Candidate by candidate, PET-OMat-S calculations in UPET 0.3.1 test 13 crystals of three elements for a maximum zone-centre phonon frequency without LO shift within 20.00 cm⁻¹ of 329.97 cm⁻¹. Below, each candidate appears with its known mean atomic mass.

| candidate | structure | mean atomic mass (u) |
|---|---|---|
| TiAl2Pd3 | P-3m1 | 70.18 |
| MnFe3B4 | Pm | 33.21 |
| NbCo2Mo | Cmmm | 76.68 |
| GaIn5P6 | P31m | 69.14 |
| MnGa2Cu | P4/mmm | 64.48 |
| Hf2VC3 | C2/m | 73.99 |
| MgSnO2 | P3m1 | 43.75 |
| BaCu2O2 | I4_1/amd | 59.28 |
| In4Cu3Sn | P4mm | 96.08 |
| CdPbSe2 | P3m1 | 119.39 |
| Cu5Au3Sn8 | Pm | 116.14 |
| BaZrS3 | P6_3/mmc | 64.95 |
| Al4InSb5 | Imm2 | 83.15 |

For crystals of three elements, earlier results link the two properties in opposite directions: where the mean atomic mass is higher, the maximum zone-centre phonon frequency without LO shift is mostly lower. That pattern steers the search.

MnFe3B4 goes first, with a maximum zone-centre phonon frequency without LO shift of 756.48 cm⁻¹. Too high. We turn to Al4InSb5, whose mean atomic mass is higher at 83.15 u, and obtain 307.74 cm⁻¹. A linear estimate from the last two results points to a mean atomic mass near 80.68 u. The closest candidate left is NbCo2Mo, at 76.68 u, which yields 262.28 cm⁻¹. The value for NbCo2Mo moves the wrong way. Other factors besides the mean atomic mass are at work, so we keep searching. To raise the value, we try GaIn5P6, with a mean atomic mass of 69.14 u, which is lower. It returns 333.48 cm⁻¹. This crystal fits the target, and the search finishes after four runs.